For Fe2Co3Pt (Cmmm), the question was at which biaxial strain in the (100) plane its mean nearest-neighbour distance would equal 2.413 Å, to within 0.003 Å. Runs with PET-OMat-S in UPET 0.3.1 were made to answer it. The calculations were restricted to the settings -1.6, -0.8, 0, +0.8 and +1.6 %, and no other values were accessible.

The search began at 0 %, which gave 2.444 Å. At this stage the result was too high. It is known that stretching a crystal usually moves its atoms apart, so the search moved to −1.6 %. There the value was 2.411 Å. That value was close enough to 2.413 Å, and no further runs were made. In total the search took two runs. An interpolation between the runs placed exactly 2.413 Å at about −1.503 %.